Among 13 films with (010) faces, we look for one with an ionisation energy of 7.64 eV within 0.20 eV. PBE calculations in the unnamed code handle one candidate after the other. The following table lists the band gap for each candidate, taken from earlier calculations.

| candidate | crystal structure | film | band gap (eV) |
|---|---|---|---|
| K2NaAlAs2(010) | Ibam | 7.6 Å | 0.6 |
| Cu2GeS3(010) | Cc | 17.0 Å | 0.3 |
| YInB2N4(010) | Cm | 5.8 Å | 0.8 |
| YTaO4(010) | P2/c | 16.6 Å | 4.1 |
| Cs6InAs3(010) | P2_1/m | 12.9 Å | 0.2 |
| ScAl2InO6(010) | P2_1/c | 7.7 Å | 1.6 |
| CoP2(010) | P2_1/c | 5.5 Å | 0.4 |
| ScAlIn2N4(010) | Cm | 6.9 Å | 1.2 |
| Al2GaAsP2(010) | Imm2 | 11.8 Å | 1.1 |
| BiSeCl(010) | Pnma | 8.3 Å | 2.1 |
| ZrO2(010) | P2_1/c | 7.9 Å | 2.0 |
| Sc3Al2N5(010) | Immm | 4.4 Å | 1.2 |
| AlTlAsP(010) | Pm | 10.4 Å | 0.9 |

The search draws on a trend from earlier results: films with (010) faces with a larger band gap mostly have a higher ionisation energy. We start with BiSeCl(010), whose ionisation energy comes out as 5.91 eV. That is too low, so the next candidate has a larger band gap: YTaO4(010), at 4.1 eV. It gives 7.53 eV. YTaO4(010) meets the target with 7.53 eV, after two runs.